To find the biaxial strain in the (0001) plane that gives MoSi2 (P6_222) a mean nearest-neighbour distance of 2.559 Å (within 0.001 Å), we ran a series of PBE calculations in GPAW. Keep in mind that the calculations are available at 0, +1, +2 and +3 % and at no other settings.

We start at +2 %. This gives 2.563 Å. Since the value is too high and one run says nothing about direction, we add a run at 0 %, which yields 2.571 Å. Fitting a straight line to the last two runs gives about +3.0 %. The nearest available setting, +3 %, yields 2.560 Å. This falls inside the tolerance, so no further runs are needed. In total the search took three runs.